We run Quantum ESPRESSO with PBE on Mo (bcc) and change the pressure until the density lands on 10.41 g/cm³, within 0.01 g/cm³. The settings we can actually compute are 0, 2, 4, 6 and 8 GPa, and that is the full list.

The first run, at 0 GPa, gives 10.12 g/cm³.

Right now we are too low. Here the physics helps: pressure raises the density. That points us to 4 GPa, which gives 10.27 g/cm³.

The linear estimate from the last two runs puts the target at about 7.7 GPa. So we go to 8 GPa, the nearest setting we have, which gives 10.41 g/cm³.

That falls inside the tolerance around the target, and we are done after three runs.